For AlIn4As3P2 (Cm), which share of In replaced by Ga brings the longitudinal speed of sound to 5.2 km/s, within 0.1 km/s? Each trial is a PET-OMAD-S calculation in UPET. The available settings are 0, 25, 50, 75 and 100 %. There are no runs at any other setting.

The first calculation, at 25 %, yields 4.6 km/s. Too low, and one run alone gives no direction. At 75 % the result is 5.0 km/s. On a straight line through the last two results, the target sits at about 100 %. At 100 %, the nearest setting, we get 5.2 km/s. Inside the tolerance. The search finishes after three runs.

For reference, the runs just described, in the order they were carried out:

| share replaced (%) | longitudinal speed of sound (km/s) |
|---|---|
| 25 | 4.6 |
| 75 | 5.0 |
| 100 | 5.2 |